This section determines the strain along [110] under uniaxial stress for which the volume per atom of Ba2ZrTiO6 (P4/mmm) is 13.715 Å³ within 0.010 Å³. All runs use rigid-ion Morse in LAMMPS. Runs are available at -2, -1, 0, +1 and +2 % and at no intermediate or further settings.

Starting at 0 %, the calculated value is 13.852 Å³.

Because stretching a crystal usually gives it more volume, a value that is too high indicates which side to search. The next setting was -1 %, and the result was 13.785 Å³.

A linear estimate from the last two results gives about -2.0 %. The closest setting that can be used is -2 %, and it gives 13.720 Å³.

This meets the target: at -2 %, the value is 13.720 Å³.

The runs described above are listed in the following table in order of execution.

```
strain (%)  volume per atom (Å³)
0                         13.852
-1                        13.785
-2                        13.720
```